Bi2O3 (P2_1/c): thickness of a film with (010) faces for a specified minimum direct gap

This search finds the thickness of a film with (010) faces for which Bi2O3 (P2_1/c) reaches a minimum direct gap of 3.102 eV, with a tolerance of 0.040 eV. Runs use PBEsol in GPAW 26.7.0. Calculations can be set up at 4, 8.1, 12.1 and 16.2 Å and at no other settings.

A first calculation at 12.1 Å yields 2.343 eV.

The result falls short of the target. A second run at 8.1 Å, to find the direction, gives 2.601 eV.

The trend is correct but the target is not reached. At 4 Å: 3.119 eV.

With this result inside the tolerance, the search ends. It took three runs.